Calculations with PBEsol in GPAW are used to find the biaxial strain in the (001) plane at which the volume per atom of Si5Sn (P2_1/m) matches 21.57 Å³, with a tolerance of 0.06 Å³. Runs were possible at -2, -1, 0, +1 and +2 % only, and the discussion below is confined to these settings.

At 0 %, the initial calculation yields a value of 22.13 Å³. At -1 %, the calculation gives 21.83 Å³. This setting was selected because the preceding value was too high and because stretching a crystal usually gives it more volume. Drawing a straight line through the two most recent results, the target would be met at approximately -1.9 %. The calculation is therefore made at -2 %, the nearest available setting, and gives 21.57 Å³. As this value is within the tolerance of the target, the search is concluded, having required three runs in total.